**Finding the strain along [010] under uniaxial stress that gives TiWO5 (Pmm2) a chosen mean nearest-neighbour distance**

For TiWO5 (Pmm2), the mean nearest-neighbour distance depends on the strain along [010] under uniaxial stress. We look for the setting that gives 1.810 Å, within 0.001 Å, using r2SCAN in VASP. The available settings are limited to -1.6, -0.8, 0, +0.8 and +1.6 %. Other settings cannot be computed.

The first run, at -0.8 %, gives 1.813 Å.
Here the result is too high. Since stretching a crystal usually moves its atoms apart, we can tell where to look rather than guess. The next run uses -1.6 %, and it yields 1.810 Å.
We are now within the tolerance, and the search is complete.